The question here is at which pressure the lattice parameter a of MoP (WC type) reaches 3.160 Å, within 0.004 Å, and we answer it with PET-OMAD-S calculations in UPET 0.3.1. The calculations can only be carried out at 0, 4, 8 and 16 GPa, so the answer has to come from among these settings.

The first run, at 16 GPa, gives 3.097 Å.
Our current value is too low. Physics points the way here: pressure usually shortens the lattice parameters. Following that, we moved to 4 GPa and obtained 3.160 Å.
This meets the tolerance, and the search is finished.